Which of 8 crystals of space group C2 that contain oxygen has a band gap of 0.54 eV, to within 0.09 eV? We calculate the band gap with WC in SIESTA 5.4.2, one candidate at a time.

The volume per atom of each candidate is known from earlier calculations and is listed below.

| candidate | volume per atom (Å³) |
|---|---|
| Si2SnO6 | 13.3 |
| Zr2HfTiSO7 | 14.7 |
| TiGe2O6 | 14.5 |
| MgSc4HfIn2O12 | 14.1 |
| Zr2HfTiS6O2 | 21.3 |
| Cu4SiCO6 | 13.8 |
| Ti3Se2O4 | 24.4 |
| Ge3Se2O4 | 19.3 |

Among crystals of space group C2 that contain oxygen, a larger volume per atom has mostly gone together with a smaller band gap in earlier results, and this guides our choice.

Our first candidate, Ge3Se2O4, has a band gap of 0.66 eV.

Too high, then, and so the next candidate should have a larger volume per atom. We take Zr2HfTiS6O2 (21.3 Å³) and find 0.56 eV.

This is the crystal we were looking for, and the search ends here after two runs.